We are looking among 11 crystals that contain gallium for one with a Debye temperature of 194 K, give or take 20 K. Each candidate is calculated separately with PBEsol in VASP. Earlier calculations provide the mean nearest-neighbour distance for every candidate, listed in the following table.

| candidate | structure | mean nearest-neighbour distance (Å) |
|---|---|---|
| BaGaGeH | P3m1 | 2.138 |
| GaIn2SbAs2 | I-4m2 | 2.601 |
| TiGaN2 | P4/mmm | 2.094 |
| GaAlSb2 | R-3m | 2.844 |
| Al3Ga3Sb2As3P | Cm | 2.449 |
| GaCuO2 | R-3m | 1.882 |
| Lu2GaInO6 | R3 | 2.059 |
| Ga5Sb4As | Cm | 2.572 |
| GaB5As3P3 | P3m1 | 2.036 |
| AlGa2Ag3S6 | P31m | 2.405 |
| Al2Ga2AsP3 | Amm2 | 2.372 |

We can use what is known for crystals that contain gallium. In earlier results, those with a larger mean nearest-neighbour distance mostly had a lower Debye temperature, so that is how we pick.

1. We start with Al2Ga2AsP3: 435 K.
2. Too high. We move to a larger mean nearest-neighbour distance and take GaAlSb2, with 2.844 Å, which gives 202 K.

So this crystal is the one we were looking for.